The question for CdSe (wurtzite) is which thickness of a film with (10-10) faces gives an electron affinity of 3.874 eV within 0.040 eV. Runs with PBEsol in VASP settle it. The setting can take the values 3.7, 7.5, 11.2 and 14.9 Å, and runs at intermediate settings are not possible.

We start at 11.2 Å and obtain 4.557 eV.

The first value is too high, and one point gives no direction. The run at 3.7 Å returns 3.886 eV.

The result is close enough to 3.874 eV, and no further runs are needed.